# Finding a crystal with a target effective electron mass among crystals with the wurtzite structure

We look for a crystal among 12 crystals with the wurtzite structure with an effective electron mass of 0.097 mₑ, to within 0.010 mₑ. Each candidate is calculated separately, using GLLB-SC in GPAW. We did not relax the structures with the same method: that step was done with PBEsol.

The following table gives the band gap for each candidate, as obtained in earlier calculations.

| candidate | band gap (eV) |
|---|---|
| BeS | 5.6 |
| MgSe | 5.0 |
| MgS | 6.3 |
| InP | 1.6 |
| MgTe | 4.6 |
| ZnSe | 2.4 |
| CdSe | 1.5 |
| BN | 7.7 |
| AlN | 6.4 |
| BP | 1.5 |
| AlP | 3.3 |
| MgO | 6.9 |

To choose the next candidate, the workflow relies on earlier results for crystals with the wurtzite structure: in these, a larger band gap mostly comes with a larger effective electron mass. For the first candidate, AlP, the calculation gives 0.335 mₑ. Since the value is too high, we pick CdSe, whose band gap is smaller at 1.5 eV. The calculation gives 0.101 mₑ. This crystal therefore meets the target of 0.097 mₑ, and the search is complete after two runs.